**A target density among crystals of space group P3m1**

Which of 12 crystals of space group P3m1 has a density of 4.921 g/cm³, within 0.200 g/cm³? The density is calculated with rev-vdW-DF2 in VASP 6.6.1, one candidate at a time. The table lists the known mean atomic mass for each candidate.

| candidate | mean atomic mass (u) |
|---|---|
| PtWSe2S2 | 100.2 |
| Bi2PCl | 121.1 |
| Zr2Si3GeC4 | 38.7 |
| AlTlPN | 69.1 |
| AuPb2SbTe5 | 152.3 |
| Pt5Se3S7 | 95.8 |
| InGe2BiS5 | 69.9 |
| HfPt3Te4Se4 | 132.5 |
| Ga2Ge2Se2S3 | 59.9 |
| Ga4TeSe2S | 74.6 |
| V2Te2SeS | 78.0 |
| Na2Ga2TeSe3 | 68.7 |

Earlier results for crystals of space group P3m1 suggest that a higher mean atomic mass usually comes with a higher density. The search uses this.

1. Starting with PtWSe2S2 gives 8.221 g/cm³.
2. Above the target. Zr2Si3GeC4 has a lower mean atomic mass, 38.7 u, and gives 4.673 g/cm³.
3. Since the value is too low, Ga2Ge2Se2S3 is tried next for its higher mean atomic mass of 59.9 u. It gives 4.851 g/cm³.

This is the crystal that was looked for, so the search ends.